### IrSi (Pnma): mean nearest-neighbour distance against share of Ir replaced by Co

Search for the share of Ir replaced by Co that brings the mean nearest-neighbour distance of IrSi (Pnma) to 2.3080 Å, within 0.0080 Å, using PBEsol calculations in VASP. Possible settings for the runs: 0, 25, 50 and 100 % only.

Run 1, at 0 %, gives 2.4124 Å. An end setting was used first and its value is too high. Only one side is left to search, and 50 % comes next, with 2.3129 Å. Inside the tolerance, so search finished. Total: two runs.